# Search for a specified elastic constant C44 among crystals of space group F-43m that contain platinum

Among 11 crystals of space group F-43m that contain platinum, a crystal with an elastic constant C44 of 65 GPa within 3 GPa is sought. The elastic constant C44 is obtained for one candidate after another from MACE-MPA-0 calculations in MACE.

The candidates and their mean nearest-neighbour distance, as obtained in earlier calculations, are listed in the table below.

| candidate | mean nearest-neighbour distance (Å) |
|---|---|
| Fe2PtSi | 2.557 |
| LiAlPtSn | 2.783 |
| MnGaFePt | 2.616 |
| Ag2PtSn | 2.874 |
| AgPtRhBi | 2.880 |
| AuPdPtSn | 2.837 |
| CuAgPtSn | 2.800 |
| MnGaAgPt | 2.729 |
| ZnGaAgPt | 2.744 |
| TaAlCuPt | 2.690 |
| MnAgPtPb | 2.889 |

Previous results for crystals of space group F-43m that contain platinum suggest that a larger mean nearest-neighbour distance is mostly accompanied by a lower elastic constant C44. The next candidate is chosen on this basis.

The search begins with Ag2PtSn. Its elastic constant C44 is calculated as 39 GPa. With the result too low, a candidate with a smaller mean nearest-neighbour distance is selected, namely LiAlPtSn at 2.783 Å. It yields 16 GPa. Contrary to the rule of thumb, the result for LiAlPtSn is further from the target than before. This shows that the mean nearest-neighbour distance is not all that matters, and the search goes on. To raise the result, the next crystal has a smaller mean nearest-neighbour distance: MnGaFePt, at 2.616 Å. Its calculation gives 106 GPa. From a straight line through the previous two results, the target should lie at a mean nearest-neighbour distance of about 2.692 Å. The nearest remaining crystal, TaAlCuPt at 2.690 Å, gives 79 GPa. Drawing a straight line through the two most recent results gives a mean nearest-neighbour distance of roughly 2.728 Å. Among those left, MnGaAgPt (2.729 Å) is nearest and yields 64 GPa. This crystal meets the target of 65 GPa within the tolerance and is the one sought.